For In2CdGeO6 (P-6m2), the aim is a mean nearest-neighbour distance of 1.97 Å, within 0.01 Å. The pressure is varied, and each setting is calculated with PBE in VASP. Calculations are available only at 0, 4, 8 and 16 GPa.

The search begins at 0 GPa, which yields 2.02 Å. So far the value is too high. The relevant fact is that pressure usually brings the atoms closer together. Accordingly, 8 GPa is tried next. Its result is 1.99 Å. The last two runs define a straight line that meets the target at roughly 13.3 GPa. The setting 16 GPa lies closest to this. It gives 1.97 Å. This lies within the tolerance of the target, and the search ends.

The following table summarizes every run in chronological order.

```
pressure (GPa)	mean nearest-neighbour distance (Å)
0	2.02
8	1.99
16	1.97
```